Tuning the lattice parameter a of CaMgGe (half-Heusler) by share of Mg replaced by Pb

The target is a lattice parameter a of 6.8364 Å for CaMgGe (half-Heusler), with a tolerance of 0.0100 Å. The share of Mg replaced by Pb is varied between runs, each calculated with SevenNet-l3i5 in SevenNet. At settings other than 0, 25, 50, 75 and 100 %, no runs could be done.

Starting at 75 %, one obtains 6.9942 Å.

This value is too high. Since a single run does not indicate in which direction to proceed, a second run is made at 25 %. It gives 6.8394 Å.

This lies within the tolerance, and the search ends after two runs.